### Search among crystals that contain tungsten for a target minimum direct gap

Among 14 crystals that contain tungsten, one with a minimum direct gap of 1.26 eV ± 0.03 eV is to be found. LDA calculations in VASP are made for one candidate at a time. All structures had been relaxed beforehand, with PBE+D3(BJ).

The mean atomic mass is already known for each candidate and is listed below.

| candidate | mean atomic mass (u) |
|---|---|
| WTeSe (Pnma) | 130 |
| WMoSe3S (Cm) | 91 |
| W4Se5S3 (P3m1) | 102 |
| WMo3Se3S5 (Cm) | 72 |
| WTeS (P6_3mc) | 114 |
| W2Mo2TeSe7 (Pm) | 103 |
| W3MoTe4Se4 (Pmm2) | 123 |
| WMoS4 (C2/m) | 68 |
| W2MoS6 (Cm) | 73 |
| W3MoSe12 (P4) | 100 |
| WS2 (R3m) | 83 |
| W2SeS3 (Cm) | 90 |
| WMoTe2S2 (Cm) | 100 |
| W4Se3S5 (Cm) | 94 |

For crystals that contain tungsten, earlier results indicate that the minimum direct gap is mostly smaller when the mean atomic mass is higher. This trend was applied when selecting candidates.

For WMo3Se3S5, the first candidate, a minimum direct gap of 1.36 eV is calculated. With the result above the target, W2MoS6 is calculated next, as its mean atomic mass of 73 u is higher. This yields 1.26 eV. This crystal matches the target of 1.26 eV within the tolerance and is taken as the result of the search.